RuO2 (rutile): biaxial strain in the (001) plane needed for a given density of states near the Fermi level

For RuO2 (rutile), the question is which biaxial strain in the (001) plane gives a density of states near the Fermi level of 0.468 states/eV per atom within 0.006 states/eV per atom. Each run is an r2SCAN calculation in the unnamed code. Calculations are available only at -3, -1.5, 0, +1.5 and +3 %.

The first run, at -3 %, gives 0.426 states/eV per atom. Because the first run, at the end of the range, gave too low a value, all remaining candidates lie on one side. The next is 0 %, with a result of 0.479 states/eV per atom. Since the target falls between the runs at -3 % and 0 %, the next run is at -1.5 %, between them. The result is 0.450 states/eV per atom. Between the neighbouring settings -1.5 % and 0 %, the result crosses the target of 0.468 states/eV per atom, but both values miss the tolerance. Closest is 0 %, giving 0.479 states/eV per atom. A straight line through the two results meets the target at roughly -0.6 %.